Search for the biaxial strain in the (0001) plane that brings the strain normal to the plane of Ca3SnI8 (P3m1) to -0.8 %, within 0.1 %, using rev-vdW-DF2 calculations in VASP 6.6.1. We are restricted to -1, -0.5, +0.5 and +1 %. Any other setting cannot be run.

The first calculation, at -1 %, comes out at 0.8 %. The result is too high, and a crystal that is stretched in a plane usually gets thinner across it. Moved to -0.5 % accordingly, which gives 0.4 %.

The last two runs, joined by a straight line, meet the target at roughly +1.00 %. Using +1 %, the nearest available, gives -0.8 %. That meets the target of -0.8 % within tolerance. No further runs needed.